The question is at which pressure the band gap of Ca2GeO4 (I4/mmm) reaches 4.82 eV, within 0.06 eV. This is answered by calculations with r2SCAN in the unnamed plane-wave code. Only a fixed set of settings can be used for the runs, namely 0, 5, 10 and 15 GPa.

At 0 GPa, a value of 4.03 eV is obtained. The first run was made at an extreme of the available settings, and its result was too low. Only settings on one side therefore remain, so 5 GPa was tried next. This gave 4.35 eV. A straight line through the last two runs reaches the target at about 12.3 GPa. The nearest available setting is 10 GPa, which gives 4.66 eV. The last step went the right way but not far enough, so 15 GPa is tried next. It gives 4.94 eV. No setting was found that meets the tolerance. The target of 4.82 eV lies between the results for the neighbouring settings 10 GPa and 15 GPa, but neither result falls within tolerance. The closest is 15 GPa, with 4.94 eV. A straight line between the two results reaches the target at about 12.9 GPa.